The question here is at which strain along [0001] under uniaxial stress the birefringence of Al2GaB2N5 (R3m) reaches -0.0660, within 0.0030. We answer it with PBE calculations in VASP. You can choose from -3.6, -2.4, -1.2 and 0 %. Other settings cannot be run.

We start at 0 % and get -0.0288. With the first run at the end of the range already too high, every remaining candidate lies on one side. The workflow picks -1.2 % and obtains -0.0486. A linear estimate from the last two runs suggests -2.3 %. The nearest setting on offer is -2.4 %, and it gives -0.0679. The result falls within the tolerance, which completes the search.